## Target formation energy for Al4As3P (I-42m): search over share of As replaced by Sb

The aim is to find the share of As replaced by Sb at which the formation energy of Al4As3P (I-42m) reaches -0.215 eV/atom, within 0.010 eV/atom. This is determined by calculations with PBEsol in GPAW 26.7.0. Runs can be performed at 0, 33.3, 66.7 and 100 %, and at no other setting.

A first calculation at 66.7 % gives -0.293 eV/atom.

Being too low, and with the direction not yet known from one run, the result calls for a second run at 0 %. This gives -0.466 eV/atom.

From a straight line through the two latest runs, the target lies at about 97 %. The nearest setting available is 100 %. It gives -0.213 eV/atom.

This is within the tolerance, and the search was stopped after three runs.